Among 11 crystals that contain silicon, we searched for one with a density of 6.455 g/cm³, within 0.200 g/cm³, calculating one candidate at a time with GPAW at the rSCAN level.

For every candidate, the mean atomic mass was available beforehand and is given below.

| candidate | mean atomic mass (u) |
|---|---|
| IrSi2 (fluorite) | 82.80 |
| SiC (P6_3mc) | 20.05 |
| SiGe (P-6m2) | 50.36 |
| SiGe (zinc blende) | 50.36 |
| SiGe3 (P3m1) | 61.49 |
| ZnAlGaSiAs4 (I-4) | 61.23 |
| Si2GeC (P-4m2) | 35.20 |
| AlCo2Si2 (P-3m1) | 40.20 |
| CrSi2 (P6_422) | 36.06 |
| WSi2 (I4/mmm) | 80.00 |
| SiGe (Pmma) | 50.36 |

The choice among the candidates is guided by earlier results for crystals that contain silicon, in which a higher mean atomic mass mostly came with a higher density.

The first candidate is SiC, with a calculated density of 3.223 g/cm³. Being too low, this led us to a candidate with a higher mean atomic mass, namely SiGe (P-6m2) (50.36 u), for which the calculation gives 3.910 g/cm³. The value lies below the target, and the next candidate, WSi2, has a higher mean atomic mass of 80.00 u. It yields 9.862 g/cm³. A linear estimate from the last two results places the target near a mean atomic mass of 63.03 u. The closest remaining candidate is SiGe3, with 61.49 u. It gives 4.619 g/cm³. The search therefore concludes without finding a suitable crystal. According to the guiding rule and the values obtained so far, the mean atomic mass of the wanted crystal should lie between 61.49 u and 80.00 u, but every untried candidate lies outside this window. The nearest value, 4.619 g/cm³, was found for SiGe3.